### Determination of the strain along [111] under uniaxial stress that yields a target mean nearest-neighbour distance in WMo (CsCl type)

At which strain along [111] under uniaxial stress does the mean nearest-neighbour distance of WMo (CsCl type) attain 2.661 Å, within a tolerance of 0.008 Å? This question is addressed by PET-OMAD-S calculations in UPET. Calculations could be carried out only at -4.5, -3, -1.5 and 0 %.

At −3 %, the first result is 2.639 Å. The value obtained so far is too low. Since stretching a crystal usually moves its atoms apart, the next run used 0 %, which gave 2.721 Å. From a linear estimate through the last two points, the target is expected near −2.2 %. We therefore run at −1.5 %, the closest available setting, and obtain 2.680 Å. The target of 2.661 Å lies between the results for −3 % and −1.5 %, which are neighbouring settings, but neither result falls within the tolerance. The closer of the two is −1.5 %, at 2.680 Å. Linear interpolation between them reaches the target at approximately −2.2 %.